At which biaxial strain in the (0001) plane does the mean nearest-neighbour distance of MoTeS (P3m1) come to 2.555 Å, within 0.001 Å? Calculations with PBE+D3(BJ) in VASP are used to answer this. Calculations are available only at the following settings: 0, +0.8, +1.6 and +2.4 %.

Starting at 0 %, the result is 2.539 Å. The next run uses +1.6 % and gives 2.549 Å. This choice follows from the value so far being too low, since stretching a crystal usually moves its atoms apart. A straight line through the last two runs reaches the target at about +2.56 %. The nearest available setting is +2.4 %, which gives 2.555 Å. As this falls within the tolerance, the search is complete.

All of the runs mentioned so far are collected below, in the sequence in which they were made.

| strain (%) | mean nearest-neighbour distance (Å) |
|---|---|
| 0 | 2.539 |
| 1.6 | 2.549 |
| 2.4 | 2.555 |